Sought among 13 crystals that contain aluminium: a formation energy of -0.81 eV/atom, within 0.05 eV/atom. Candidates are calculated one at a time with PBEsol+D3 in SIESTA 5.4.2. Earlier calculations give the volume per atom of each candidate:

```
candidate,structure,volume per atom (Å³)
Al4Se3S,P3m1,23.540
Al2In4SbAs3P2,P1,26.207
Rb2KAlF6,Fm-3m,15.923
Al3BN4,P-43m,9.199
Al2SbAs,P3m1,25.981
Al3As2P,I-4m2,22.094
Al4Sb3As,I-42m,27.535
Al2BiAs,P3m1,27.067
Al2PN,Cm,14.720
AlIn4SbAs3P,P1,27.441
Al4Te2SeS,P3m1,26.685
AlIn4AsP4,Cm,24.800
GaAlAs2,Cm,22.872
```

Among crystals that contain aluminium, those with a larger volume per atom have mostly had a higher formation energy in earlier results, which guides the search.

Starting with Al2In4SbAs3P2: formation energy -0.25 eV/atom. Above the target, so a smaller volume per atom is tried next. GaAlAs2, at 22.872 Å³, gives -0.38 eV/atom. The value is above the target, so the next candidate has a smaller volume per atom. This is Al3As2P (22.094 Å³), which gives -0.48 eV/atom. The result is too high, which points to a smaller volume per atom. The next candidate is therefore Al2PN, with a volume per atom of 14.720 Å³, and it gives -0.84 eV/atom. Close enough to -0.81 eV/atom, so this is the crystal sought.